The biaxial strain in the (0001) plane is sought at which the mean nearest-neighbour distance of Sn4TeS7 (P3m1) comes to 2.630 Å, to within 0.002 Å. Runs use r2SCAN+D3(BJ) with the unnamed code. Calculations are available only at -1.5, 0, +1.5 and +3 %.

At -1.5 %, the starting point, the result is 2.588 Å. The current result is too low, and stretching a crystal usually moves its atoms apart. The search therefore moves to +1.5 %. This gives 2.615 Å. By linear estimate from the last two runs, the target lies near +3.2 %. The run at +3 %, the closest setting available, gives 2.629 Å. With this run the target of 2.630 Å is reached within the tolerance, after three runs in all.